**Identification of a crystal with a specified electron affinity among films that contain oxygen**

Among 13 films that contain oxygen, one with an electron affinity of 2.148 eV, within 0.100 eV, is sought. The electron affinity is calculated for one candidate at a time at the PBEsol level with GPAW 26.7.0. The crystal structures had been relaxed beforehand with PBE. For each candidate, the band gap obtained in earlier calculations is summarised in the table below.

```
candidate        crystal structure                    film  band gap (eV)
HfO2(010)                   P2_1/c                  10.4 Å            2.0
TiSnPb2O6(100)                I4/m                   5.7 Å            2.3
Ge2N2O(010)                 Cmc2_1                   5.8 Å            1.5
Na4ZrCO6(100)                   C2                  14.0 Å            3.0
MgO(110)                 rock salt                  22.5 Å            2.1
Ti2Ge3O10(001)                   –  7 Å, Ti at the surface            1.4
MgBeO2(11-20)                 P3m1                   6.1 Å            3.5
LiNbO2(11-20)             P6_3/mmc                   7.3 Å            0.4
ZnBeO2(110)                  I-42d                   6.1 Å            2.6
Ba2TiO4(001)                I4/mmm                  20.2 Å            1.8
InGaZnO4(11-20)                R3m                   5.0 Å            1.0
CsClO3(100)                 Pmn2_1                   9.8 Å            5.2
Ti2SO3(100)                      –   9 Å, S at the surface            0.2
```

The choice of candidates is guided by earlier results for films that contain oxygen, in which those with a larger band gap mostly show a smaller electron affinity.

1. For Na4ZrCO6(100), chosen as the starting candidate, the electron affinity is found to be 1.450 eV.
2. A smaller band gap is sought next because the value is too low, and TiSnPb2O6(100), with a band gap of 2.3 eV, gives 2.182 eV.

This crystal is therefore the one sought, and the search was ended after two runs.